This work finds, by PBEsol calculations with GPAW, the biaxial strain in the (100) plane for which the volume per atom of Hf2TiCrN4 (Pmm2) equals 10.08 Å³ to within 0.02 Å³. The accessible settings are limited to -1.6, -0.8, 0, +0.8 and +1.6 %.

Starting from -0.8 %, the result is 10.19 Å³. The value so far is too high. Since stretching a crystal usually gives it more volume, the next run uses -1.6 % and gives 10.07 Å³. The result agrees with the target of 10.08 Å³ within the tolerance, and the search is complete.